# Adjusting the biaxial strain in the (001) plane to obtain a target volume per atom for CdGe2SnO7 (C2)

Calculations with PBEsol in GPAW 26.7.0 were used to establish the biaxial strain in the (001) plane at which CdGe2SnO7 (C2) attained a volume per atom of 12.935 Å³, with a tolerance of 0.020 Å³. The grid of settings comprised -2.4, -1.6, -0.8 and 0 % only.

A first calculation was made at −0.8 % and gave 12.878 Å³.

Because stretching a crystal usually gives it more volume, and the result up to that point was too low, 0 % was chosen next. It gave 12.978 Å³.

No setting met the tolerance. The target of 12.935 Å³ lay between the results for −0.8 % and 0 %, which are neighbouring settings, but neither result was close enough. The closer one was 0 %, with 12.978 Å³. Linear interpolation between the two results placed the target at about −0.34 %.